We want the volume per atom of YRu3Si2 (P6/mmm) to come to 16.253 Å³, within 0.010 Å³, by changing the biaxial strain in the (11-20) plane. Calculations with MACE-MPA-0 in MACE 0.3.16 show when it does. Only the settings -1.5, -1, -0.5 and 0 % are available for runs.

A first run at -1.5 % gives 16.109 Å³.

Because stretching a crystal usually gives it more volume, a value that is too low points to -0.5 %. That run gives 16.250 Å³. This meets the target of 16.253 Å³: -0.5 % gives 16.250 Å³, and the search ends after two runs.